The question here is at which biaxial strain in the (001) plane the density of Si3Ge3N8 (Pm) reaches 4.241 g/cm³, within 0.009 g/cm³. We answer it with r2SCAN calculations in VASP 6.6.1. Runs can be done at -1.6, -0.8, 0, +0.8 and +1.6 %, but not at any setting in between or beyond.

We start at 0 % and get 4.328 g/cm³. Physics helps here: stretching a crystal usually lowers its density. As the current value is too high, we move to +1.6 %. The result is 4.245 g/cm³. That meets the target of 4.241 g/cm³. The search is complete after two runs.